**K2Te (antifluorite): choosing the biaxial strain in the (001) plane to reach a target volume per atom**

Using WC in GPAW, we look for the biaxial strain in the (001) plane at which the volume per atom of K2Te (antifluorite) equals 43.401 Å³ to within 0.100 Å³. Only the settings -2, -1, 0, +1 and +2 % can be computed, and the search is restricted to these values.

The first run, at 0 %, gives 44.271 Å³.
The result so far is too high, and stretching a crystal usually gives it more volume. On that basis the search continues with −1 %, which returns 43.728 Å³.
Drawing a straight line through the last two results, we expect the target at about −1.6 %. The nearest setting we can use is −2 %, and it gives 43.188 Å³.
This search finds no suitable setting. The results for −2 % and −1 % lie on opposite sides of 43.401 Å³, and neither is within the tolerance. The nearer is −2 %, at 43.188 Å³. If the result changes linearly between them, the target corresponds to about −1.6 %.

Below, the same runs are set out in a single table, in the order in which they were carried out.

| strain (%) | volume per atom (Å³) |
|---|---|
| 0 | 44.271 |
| −1 | 43.728 |
| −2 | 43.188 |